Worked exercise: using PET-OMAD-S in UPET, determine the share of Ta replaced by Mo for which the lattice parameter a of Ta (bcc) equals 3.2763 Å to within 0.0010 Å. We are restricted to the settings 0, 3.12, 6.25 and 12.5 %, since runs are possible at these and at no others.

Starting at 0 %, the result is 3.2813 Å. The opening run, at an extreme setting, gave too high a value. That leaves settings on a single side. Next is 6.25 %, with a result of 3.2706 Å.

A straight line through the last two runs reaches the target at about 2.9 %. The nearest available setting is 3.12 %, which gives 3.2761 Å. That result is close enough to the target of 3.2763 Å, and the search ends after three runs.